Search over biaxial strain in the (100) plane for the effective hole mass of SnO2 (rutile)

Sought: the biaxial strain in the (100) plane that gives SnO2 (rutile) an effective hole mass of 1.62 mₑ ± 0.01 mₑ. Method: r2SCAN. Program: VASP. Calculations are available only at -2.25, -1.5, -0.75 and 0 %.

Starting at -1.5 %, the value obtained is 1.51 mₑ. Below target, direction unknown. A second run at -2.25 % gives 1.62 mₑ. This satisfies the tolerance for the target value 1.62 mₑ, and the search ends after two runs.